Adjusting the strain along [010] under uniaxial stress to set the density of Zr2Hf3N5 (Immm)

Calculations at the PET-OMAD-S level in UPET were used to locate the strain along [010] under uniaxial stress at which Zr2Hf3N5 (Immm) attains a density of 11.469 g/cm³, to within 0.020 g/cm³. Runs can be carried out only at -4.5, -3, -1.5 and 0 %, with no intermediate settings.

The first run, at 0 %, gives 11.345 g/cm³.

So far the value is too low. It is known that stretching a crystal usually lowers its density, and the search therefore continues with −1.5 %, for which we obtain 11.461 g/cm³. With this result inside the tolerance, the search stops, having taken two runs in total.